## Search for the biaxial strain in the (001) plane that gives SiO2 (C2) a target effective electron mass

The question is at which biaxial strain in the (001) plane the effective electron mass of SiO2 (C2) reaches 1.73 mₑ, within 0.05 mₑ. Calculations with PBE in CP2K answer it. Only the settings 0, +1, +2 and +3 % are available for runs.

At 0 %, the first run gives 2.54 mₑ. Run 1 used the outermost setting. The value was above the target. Settings past this end do not exist. The search therefore continues inward with +2 %. This run gives 1.73 mₑ. This matches the target of 1.73 mₑ closely enough. The search ends.